## How I found the biaxial strain in the (001) plane for a chosen in-plane stress in TaNbAl2N4O2 (P1)

At what biaxial strain in the (001) plane does TaNbAl2N4O2 (P1) reach an in-plane stress of 3.0 GPa, within 0.3 GPa? I worked it out with PBE calculations in VASP. I can only run the calculations at -2, -1, +1 and +2 %, so the answer has to come from one of those settings.

At -2 % the first calculation gives -2.8 GPa. At this point the value is too low. Since more stretching needs more tensile stress, I moved to -1 %, which gave -1.5 GPa. The straight line through the last two results hits the target around +2.5 %. The closest setting is +2 %, and that gives 3.1 GPa. That is within the tolerance, so I stopped there.